## Searching crystals that contain aluminium for a wanted band gap

Goal: a band gap of 0.45 eV, within 0.08 eV. Candidates: 11 crystals that contain aluminium. Method: LDA in CP2K, one candidate per run. The table lists the formation energy for each candidate. These values come from earlier calculations.

```
candidate          formation energy (eV/atom)
Al2Si2TeS (P2/m)                      -0.4532
Al2GaInN4 (I-42m)                     -1.1001
AlGaInSb3 (Imm2)                      -0.1412
AlGaCu (Pmmm)                         -0.0279
AlGaPN (Pmn2_1)                       -0.5982
Al4GeO8 (C2/m)                        -3.0332
AlGa2Cu3O6 (C2/m)                     -1.7982
AlGa2As3 (Imm2)                       -0.3835
AlGaCu (Fmmm)                         -0.1223
Al3Sb2As (Imm2)                       -0.2809
AlCuI3Br (Cm)                         -0.8525
```

In crystals that contain aluminium, formation energy and band gap mostly move in opposite directions: a higher formation energy goes with a smaller band gap. Earlier results show this, and we use it here.

1. We calculate AlGaPN first. It gives 0.00 eV.
2. Too low. We move to a lower formation energy and pick AlCuI3Br, whose formation energy is -0.8525 eV/atom. This gives 0.43 eV.

This crystal meets the target of 0.45 eV. The search ends after two runs.